# Strain along [110] under uniaxial stress needed to reach a target volume per atom for Fe3Ni3Pt2 (P4mm)

For Fe3Ni3Pt2 (P4mm), runs with PBEsol in VASP 6.6.1 search for the strain along [110] under uniaxial stress that brings the volume per atom to 11.83 Å³, within 0.02 Å³. Runs are possible only at -4.5, -3, -1.5 and 0 %.

With 0 % as the starting point, the value is 12.06 Å³. The value so far is too high. Since stretching a crystal usually gives it more volume, the next run moves to -3 %, which gives 11.89 Å³. From the last two results, a straight line suggests roughly -4.1 %. The nearest choice is -4.5 %, which gives 11.80 Å³. No setting meets the tolerance. The neighbouring settings -4.5 % and -3 % bracket the target of 11.83 Å³, but neither result lies close enough. Closest is -4.5 %, at 11.80 Å³. A straight line between the two results reaches the target at about -4.0 %.